Choice of biaxial strain in the (0001) plane for a target band gap of GaAl3N4 (P3m1)

We search for the biaxial strain in the (0001) plane that brings the band gap of GaAl3N4 (P3m1) to 4.33 eV, within 0.01 eV, using mBJ calculations in VASP. The underlying structures come from a prior relaxation with PBEsol. Calculations are available only at -1.5, 0, +1.5 and +3 %.

We start at 0 % and obtain 4.39 eV. The value is too high. With a single run the direction is unclear, so a second run is made at −1.5 %. It gives 4.42 eV.

A straight line through the last two runs reaches the target at about +3.0 %. The nearest available setting, +3 %, gives 4.13 eV. The results at 0 % and +3 % bracket the target. A run at +1.5 %, between them, gives 4.33 eV. The run at +1.5 % gives 4.33 eV and meets the target of 4.33 eV, after four runs.

The runs described above are collected below in the order performed.

| strain (%) | band gap (eV) |
|---|---|
| 0 | 4.39 |
| −1.5 | 4.42 |
| 3 | 4.13 |
| 1.5 | 4.33 |